Selection of a crystal by electron affinity from films that contain zinc

We sought, among 11 films that contain zinc, a crystal with an electron affinity of 4.271 eV to within 0.050 eV. Candidates were calculated one after another with LDA using Quantum ESPRESSO. The crystal structures had previously been relaxed with PBE.

Earlier calculations provide the band gap for all candidates, as summarised below.

| candidate | crystal structure | film | band gap (eV) |
|---|---|---|---|
| MgZn3Cd2O6(10-10) | – | 10 Å, Cd at the surface | 1.1 |
| Zn2SeS(11-20) | P3m1 | 7.9 Å | 2.2 |
| Zn3CdO4(10-10) | – | 11 Å, Cd at the surface | 0.3 |
| MgZn3CdHgO6(10-10) | – | 10 Å, Hg at the surface | 1.2 |
| Zn3Te2Se(10-10) | – | 11 Å, Se at the surface | 1.2 |
| ZnS2(001) | Pa-3 | 12.0 Å | 1.2 |
| ZnBeTeS(11-20) | R3m | 7.8 Å | 1.9 |
| ZnCd2Te2S(010) | Cm | 6.6 Å | 1.5 |
| Zn4CdTe2S3(11-20) | R3m | 8.3 Å | 1.5 |
| ZnTe(10-10) | – | 11 Å, Te at the surface | 1.4 |
| ZnO(11-20) | wurtzite | 9.9 Å | 1.2 |

The choice of candidates was guided by earlier results for films that contain zinc, in which a larger band gap mostly goes with a smaller electron affinity. The first candidate, Zn3Te2Se(10-10), gives an electron affinity of 4.476 eV. The value lies above the target. The next candidate, ZnCd2Te2S(010), has a larger band gap of 1.5 eV and gives 4.239 eV. This agrees with the target of 4.271 eV within the tolerance, so this crystal is the one sought, identified after two runs.